Target: mean nearest-neighbour distance equal to 2.2206 Å within 0.0300 Å, among 12 crystals that contain selenium. Method SevenNet-l3i5, code SevenNet 0.13.0, one candidate per run. The table lists the candidates and their mean atomic mass, which is known in advance.

| candidate | structure | mean atomic mass (u) |
|---|---|---|
| GeBi2Se4 | I-4m2 | 115.2 |
| AlGaAg2Se4 | I-4 | 78.5 |
| Pb4SeS3 | Pmmm | 125.5 |
| GaInSe3 | R-3c | 84.3 |
| HgPbSe2 | R-3m | 141.4 |
| Sn4TeSe3 | Cmmm | 104.9 |
| Cd2SeS | R-3m | 84.0 |
| ReMoSe2C2 | P2/m | 77.4 |
| Zr5Se4 | I4/m | 85.8 |
| GeSe4C | C2 | 66.8 |
| Cd3HgSeS3 | Pm | 89.1 |
| GeSnSe2 | R-3m | 87.3 |

Previous results for crystals that contain selenium say that a higher mean atomic mass mostly means a larger mean nearest-neighbour distance, at least within this group. The search relies on that.

1. First candidate: GaInSe3, with a mean nearest-neighbour distance of 2.5990 Å.
2. The result is too high. GeSe4C, whose mean atomic mass is 66.8 u and so lower, gives 2.0904 Å.
3. Linear estimate from the last two points: mean atomic mass about 71.3 u. Nearest candidate left: ReMoSe2C2 at 77.4 u. Result: 2.2112 Å.

That is close enough to 2.2206 Å to be within the tolerance, so this crystal is the one sought.